This brief records a search for the shear strain between [11-20] and [0001] that brings the Fermi velocity of TaWC2 (R-3m) to 7.437 ×10⁵ m/s, to within 0.005 ×10⁵ m/s, using LDA as implemented in VASP 6.6.1. Only the settings 0, +1.12, +2.25 and +3.38 % are accessible to the calculations.

The search begins at 0 %, which gives 7.528 ×10⁵ m/s. An extreme setting was used for the first run, and the resulting value exceeded the target. The remaining settings all lie on one side of it. Of these, +1.12 % came next and gave 7.506 ×10⁵ m/s. The last step went in the right direction but not far enough, so +3.38 % is tried next. It gives 7.437 ×10⁵ m/s. With this result inside the tolerance, the search stops.